Which of the crystals that contain tantalum has the wanted density of states near the Fermi level

Target: a density of states near the Fermi level of 0.321 states/eV per atom, within 0.030 states/eV per atom. Candidates: 13 crystals that contain tantalum. Each is calculated in turn with PBEsol in VASP. Volume per atom for each candidate, from earlier calculations:

```
candidate  structure  volume per atom (Å³)
HfTaSi          Fmmm                 16.80
TaAlCo6        P-6m2                 11.35
TaNbB2          Amm2                 11.16
ZrTa2SiC2      P-3m1                 13.48
TaN         wurtzite                 12.80
TaWSi2Ge2       P4mm                 14.62
ZrTaZnPt        P4mm                 16.99
Ta3In         P4/mmm                 18.38
Ta4VN5         P-6m2                 10.25
Ti2TaAl6        C222                 16.48
TaMo2         P4/mmm                 16.00
TaNb2CN2        P3m1                 10.84
HfTaNb2N4       R-3m                 10.70
```

Among crystals that contain tantalum, those with a larger volume per atom mostly have a higher density of states near the Fermi level. The search uses this.

TaAlCo6 is calculated first. It gives 1.312 states/eV per atom. That is too high. So the next candidate has a smaller volume per atom: Ta4VN5, with 10.25 Å³. It gives 0.069 states/eV per atom. The last two results, joined by a straight line, point to a volume per atom of about 10.47 Å³. HfTaNb2N4, at 10.70 Å³, is the closest left. It gives 0.374 states/eV per atom. The search ended without a match after three runs. The results so far and the search rule place the wanted volume per atom between 10.25 Å³ and 10.70 Å³. None of the untried candidates falls in that range. The closest result was that of HfTaNb2N4, with 0.374 states/eV per atom.